Target surface energy: a search through films that contain mercury

Aim of this series: pick out, from 15 films that contain mercury, a crystal with a surface energy of 0.728 J/m² within 0.010 J/m², calculating one candidate at a time with MACE-MPA-0+D3(BJ) in MACE. The table below records the mean nearest-neighbour distance of the candidates, taken from earlier calculations.

```
candidate          crystal structure    film  mean nearest-neighbour distance (Å)
Cd4HgTe5(100)                   Imm2   4.7 Å                                2.780
BaHgO2(11-20)                   R-3m   6.3 Å                                2.143
MgHgTeSe(11-20)                  R3m   9.0 Å                                2.648
ZnHg4Te5(100)                  I-4m2   7.0 Å                                2.749
ZnHgSeS(11-20)                   R3m   8.1 Å                                2.394
ZnHgS2(11-20)                    R3m   4.0 Å                                2.341
CdHgSeS(11-20)                  P3m1   8.6 Å                                2.559
HgTe(100)                zinc blende   4.6 Å                                2.785
CdHgTeSe(11-20)                  R3m   6.8 Å                                2.683
ZnHg2SeS2(11-20)                P3m1   6.2 Å                                2.451
K2HgO2(100)                   I4/mmm   3.9 Å                                2.211
Cd3Hg2SeS4(11-20)                R3m   6.4 Å                                2.526
HgS(110)                 zinc blende  22.9 Å                                2.536
MgHgO2(11-20)                   P3m1   8.4 Å                                2.029
Hg5SeS4(100)                   I-4m2   4.2 Å                                2.509
```

Among films that contain mercury, a larger mean nearest-neighbour distance had mostly gone with a lower surface energy in earlier results. The search was steered by this.

1. The first crystal calculated was Cd4HgTe5(100), with a result of 0.291 J/m².
2. Since the value was too low, the next candidate needed a smaller mean nearest-neighbour distance. MgHgO2(11-20), at 2.029 Å, was run and gave 0.724 J/m².

The value fell within the tolerance, so the search ended with this crystal.